**Finding the pressure that gives AlInCdTe4 (I-4) a set lattice parameter a**

UPET calculations with PET-OMat-S+D3(BJ) guide the search. The target is a lattice parameter a of 6.0349 Å for AlInCdTe4 (I-4), within 0.0080 Å. We vary the pressure. We can run the calculation only at 0, 1, 2 and 3 GPa.

We begin with 0 GPa. This gives 6.1516 Å. Physics points the way here: pressure usually shortens the lattice parameters. With the value too high, we pick 1 GPa. The result is 6.0896 Å. Fit a straight line to the last two points. It predicts the target at about 1.9 GPa. At 2 GPa, the nearest setting, we obtain 6.0379 Å. This meets the target of 6.0349 Å. The search ends.

Each run from the steps above has one row in the table. The rows follow the order of the runs.

| pressure (GPa) | a (Å) |
|---|---|
| 0 | 6.1516 |
| 1 | 6.0896 |
| 2 | 6.0379 |